The pressure at which the lattice parameter a of MgTiO3 (R-3) reaches 5.063 Å, within 0.004 Å, is sought here by calculations with rigid-ion Morse in LAMMPS. The settings considered here are restricted to 0, 2.5, 5 and 10 GPa.

The first run, at 0 GPa, yields 5.096 Å. It is known that pressure usually shortens the lattice parameters. With the current value too high, the calculation was therefore repeated at 5 GPa, which yielded 5.055 Å. Since the target is bracketed by the runs at 0 GPa and 5 GPa, an intermediate setting, 2.5 GPa, is chosen. It yields 5.075 Å. No setting was found that meets the target. The results for 2.5 GPa and 5 GPa, which are adjacent, enclose 5.063 Å, yet both lie outside the tolerance. The nearest value, 5.055 Å, is obtained with 5 GPa, and a straight line between the two results reaches the target at roughly 4.0 GPa.

A complete list of the runs, arranged chronologically, is given in the following table.

| pressure (GPa) | a (Å) |
|---|---|
| 0 | 5.096 |
| 5 | 5.055 |
| 2.5 | 5.075 |